# Finding a wanted volume per atom among crystals of space group P-3m1

Which of 12 crystals of space group P-3m1 has a volume per atom of 34.10 Å³, within 1.00 Å³? To answer this, the volume per atom is computed with PBEsol, using VASP, for one candidate at a time. The mean atomic mass of each candidate is already known and is listed in the table below.

```
candidate  mean atomic mass (u)
LiPb2N3                   77.23
ScAl2As3                  53.95
Re                       186.21
CaCu2S2                   46.26
Lu2MgH6                   42.25
RhB2N3                    27.76
YI                       107.90
Rb                        85.47
BeGe2O3                   33.71
Sb                       121.76
WSeS                      98.29
In2Se3                    93.31
```

In earlier results for crystals of space group P-3m1, those with a higher mean atomic mass mostly had a larger volume per atom. The search relies on this trend when choosing candidates. The calculation for WSeS, the first candidate, gives 19.35 Å³. Since the result is below the target, a crystal with a higher mean atomic mass is chosen next. This is YI, whose mean atomic mass is 107.90 u, and its result is 34.14 Å³. This crystal meets the target of 34.10 Å³ within the tolerance, and the search ends after two runs.